# Finding the biaxial strain in the (001) plane at which PdSb2 (C2/c) reaches a target mean nearest-neighbour distance

The goal is to find the biaxial strain in the (001) plane that brings the mean nearest-neighbour distance of PdSb2 (C2/c) to 2.597 Å, with a tolerance of 0.002 Å. Each run is an r2SCAN calculation in VASP. Keep in mind that runs exist for -3.6, -2.4, -1.2 and 0 % only.

At 0 %, the first calculation gives 2.610 Å. At this point the result is too high, and stretching a crystal usually moves its atoms apart. The search therefore continues with −2.4 %, which yields 2.584 Å. The linear estimate from the last two runs is about −1.2 %. Of the available settings, −1.2 % is nearest. It gives 2.597 Å. That is close enough to the target of 2.597 Å, and we stop after three runs.